For 11 crystals that contain carbon, the bulk modulus is computed one by one with PET-OMat-S using UPET, until a value of 41.5 GPa within 8.0 GPa is found. The table below lists the candidates together with their formation energy, as obtained in earlier calculations.

```
candidate,formation energy (eV/atom)
Si7Sn3C2 (Cm),0.36
TiVWC2 (R3m),-0.49
GeSn2C (Pm),0.49
Zr5Al2C3 (R-3m),-0.76
Si4Ge2SnC3 (I-4m2),0.38
Ti4ZnPbC2 (P-6m2),-0.59
Mn3InC (Pm-3m),-0.05
Ti4CN3 (C2/m),-1.58
TaC (NiAs type),-0.30
Ti2Fe4GeC (R-3m),0.03
Hf2TiNb2C2N3 (Imm2),-1.21
```

Among crystals that contain carbon, those with a higher formation energy have mostly been found to have a lower bulk modulus. The choice is guided accordingly. The search is begun with Si4Ge2SnC3, for which 113.8 GPa is obtained. As the value lies above the target, GeSn2C is selected, having a higher formation energy of 0.49 eV/atom. It gives 38.7 GPa. The crystal looked for is thus identified, its result matching the target of 41.5 GPa.